We are looking for an elastic constant C11 of 86 GPa, within 3 GPa, among 12 crystals of space group R3m. The elastic constant C11 is calculated for one crystal at a time, with PET-MAD-S 1.6 in UPET. From earlier calculations we already know the mean nearest-neighbour distance of every candidate:

```json
[
  {"candidate": "Li4MgHg2Ge", "mean nearest-neighbour distance (Å)": 2.7656},
  {"candidate": "Mg2Cd2HgS5", "mean nearest-neighbour distance (Å)": 2.4965},
  {"candidate": "Si5Sn3C6", "mean nearest-neighbour distance (Å)": 1.9567},
  {"candidate": "ZnHg4S5", "mean nearest-neighbour distance (Å)": 2.4872},
  {"candidate": "ZrNbC", "mean nearest-neighbour distance (Å)": 2.2203},
  {"candidate": "InBSbP", "mean nearest-neighbour distance (Å)": 2.1881},
  {"candidate": "BeGeAs2", "mean nearest-neighbour distance (Å)": 2.3123},
  {"candidate": "Al7Sb5As2", "mean nearest-neighbour distance (Å)": 2.5831},
  {"candidate": "Ga4CdSb4Se", "mean nearest-neighbour distance (Å)": 2.6186},
  {"candidate": "ZnPtAs2", "mean nearest-neighbour distance (Å)": 2.4034},
  {"candidate": "GaAlSb2", "mean nearest-neighbour distance (Å)": 2.6661},
  {"candidate": "K4BeAsP", "mean nearest-neighbour distance (Å)": 2.7635}
]
```

Among crystals of space group R3m, a larger mean nearest-neighbour distance has mostly gone with a lower elastic constant C11 in earlier results, which tells us where to look.

1. Our first calculation is for Al7Sb5As2, and it gives an elastic constant C11 of 98 GPa.
2. Since the result exceeds the target, the next candidate has a larger mean nearest-neighbour distance. This is Ga4CdSb4Se (2.6186 Å), which gives 86 GPa.

This crystal meets the target, and we have found it after two runs.